Calculations with AIREBO in LAMMPS 22 Jul 2025 were used to locate the biaxial strain in the (111) plane at which the minimum optical phonon frequency of C (diamond) came to 1653.4 cm⁻¹, within 4.0 cm⁻¹. Only the settings -1, -0.5, +0.5 and +1 % were available for the calculations.

A first calculation was performed at -1 % and yielded 1666.5 cm⁻¹. With the first result too high at an end of the available range, all remaining candidates lay on a single side. -0.5 % was tried next and gave 1653.5 cm⁻¹. This met the target of 1653.4 cm⁻¹ within the tolerance, completing the search after two runs.